Search among 8 crystals of space group P321 for a density of 2.692 g/cm³, tolerance 0.100 g/cm³. Each candidate run separately with LDA in VASP 6.6.1.

Mean atomic mass is already known for every candidate. Listed below.

```json
[
  {"candidate": "Ba3VGa3Si2O14", "mean atomic mass (u)": 41.40},
  {"candidate": "Ta3Pb3Se4S2", "mean atomic mass (u)": 128.70},
  {"candidate": "Ba3TaGa3Si2O14", "mean atomic mass (u)": 47.06},
  {"candidate": "SnSiO4", "mean atomic mass (u)": 35.13},
  {"candidate": "Ba3NbGa3Si2O14", "mean atomic mass (u)": 43.23},
  {"candidate": "SiGeO4", "mean atomic mass (u)": 27.45},
  {"candidate": "TiSiO4", "mean atomic mass (u)": 23.32},
  {"candidate": "ZrSiO4", "mean atomic mass (u)": 30.55}
]
```

Earlier results on crystals of space group P321: mean atomic mass and density mostly rise together. A higher mean atomic mass usually means a higher density. This guides which candidate to try.

Run 1 is Ba3VGa3Si2O14. Its density comes out at 5.128 g/cm³. The value is too high. With a lower mean atomic mass of 23.32 u, TiSiO4 is next and gives 2.102 g/cm³. Linear estimate: mean atomic mass near 26.85 u. Nearest remaining candidate is SiGeO4, at 27.45 u. Got 2.753 g/cm³. This is the crystal we were looking for. The search ends.